NiAs (NiAs type): biaxial strain in the (0001) plane required for a target minimum optical phonon frequency

At which biaxial strain in the (0001) plane does the minimum optical phonon frequency of NiAs (NiAs type) come to 125.0 cm⁻¹, within 1.0 cm⁻¹? This is determined with PBE in the unnamed plane-wave code. Computations were restricted to -2.4, -1.6, -0.8 and 0 %.

The first run, at 0 %, gives 106.7 cm⁻¹. The value from the first run, made at an extreme setting, is below the target. The search therefore moves to the settings on one side, starting with −1.6 %, which gives 125.4 cm⁻¹.

This is within tolerance of the target, and the search ends. By interpolation, the value would be exactly 125.0 cm⁻¹ at about −1.566 %.